**Matching a wanted formation energy among crystals of space group Pm**

This section looks for one among 11 crystals of space group Pm with a formation energy of -0.3564 eV/atom, within 0.0200 eV/atom. Candidates are calculated one at a time with PBE+D3(BJ) in VASP. Below, the mean nearest-neighbour distance of each candidate is given. All values stem from earlier calculations.

| candidate | mean nearest-neighbour distance (Å) |
|---|---|
| NbMo3Te3Se2S3 | 2.513 |
| W2Sn2Se7S | 2.545 |
| TaSnSeS3 | 2.494 |
| TaWMo2Se3S5 | 2.443 |
| GeSnTe2S2 | 2.658 |
| Re2SeS3 | 2.410 |
| WMo3TeS7 | 2.432 |
| Ta2W2Se7S | 2.530 |
| Mo4Se3S5 | 2.431 |
| TiSn3Se3S5 | 2.561 |
| YTaSe3S3 | 2.479 |

The choice is guided by earlier results. For crystals of space group Pm, those with a larger mean nearest-neighbour distance mostly show a higher formation energy.

First, WMo3TeS7 is calculated. The result is -0.7469 eV/atom. The result is too low. The next candidate is W2Sn2Se7S, with a larger mean nearest-neighbour distance of 2.545 Å. It gives -0.3460 eV/atom. This is the crystal that was looked for. The search ends here.